# Tuning the in-plane stress of KInSe2 (I-42d) by biaxial strain in the (001) plane

The biaxial strain in the (001) plane required for KInSe2 (I-42d) to have an in-plane stress of 0.3 GPa, within a tolerance of 0.1 GPa, is found through a series of PET-OMat-S calculations in UPET 0.3.1. Calculations are available only at the settings -2, -1, +1 and +2 %.

A first calculation at −1 % yields −0.3 GPa.

The value obtained so far is too low. Since more stretching needs more tensile stress, the next run uses +1 %, which gives 0.3 GPa. This satisfies the tolerance, which concludes the search.